This record addresses the following question: at which biaxial strain in its plane does the minimum direct gap of BiSbSe3 (single layer) reach 1.30 eV, within 0.01 eV? The answer is determined by calculations with HSE03 in VASP 6.6.1. The crystal structures were relaxed beforehand with PBEsol. Results exist for the settings 0, +1.2, +2.4 and +4.8 % only. Intermediate settings were not computed.

The first run, at 0 %, gives 1.36 eV. The search began at the end of the range of settings. That result exceeded the target, which leaves settings in only one direction. Accordingly, +2.4 % followed, with a result of 1.30 eV. As the result falls within the tolerance, the search is complete.